The goal is to find, among 13 crystals that contain sulfur, one with an elastic constant C11 of 61.23 GPa ± 6.00 GPa. Each candidate is calculated with r2SCAN in VASP. The table lists the volume per atom of each candidate, taken from earlier calculations.

```
candidate           volume per atom (Å³)
Cd2TeS (P4/mmm)                   24.497
Cd4TeS3 (P3m1)                    27.704
Al4CSN2 (I-42m)                   12.579
In2CdS4 (I-4)                     26.171
Mg2TeS (R3m)                      27.759
BeAg2GeS4 (I-42m)                 19.726
SrS (rock salt)                   27.653
SnS2 (Fd-3m)                      23.650
MnS (rock salt)                   17.800
Mg4CdSe3S2 (I-4m2)                25.185
GeS (rock salt)                   19.606
Cd2TeS (I-42d)                    29.964
HgS (P3_221)                      25.409
```

Earlier results for crystals that contain sulfur show that those with a larger volume per atom mostly have a lower elastic constant C11. This guides the choice of the next candidate.

The first candidate is Mg4CdSe3S2, with an elastic constant C11 of 85.70 GPa.

Too high. The next candidate, SrS, has a larger volume per atom of 27.653 Å³ and gives 119.77 GPa.

The result for SrS moved away from the target, against the rule of thumb, so the volume per atom is not all that counts. Since the value is too high, we choose Cd2TeS (I-42d), whose volume per atom is larger at 29.964 Å³. The result is 61.30 GPa.

This crystal meets the target of 61.23 GPa within tolerance, so the search stops.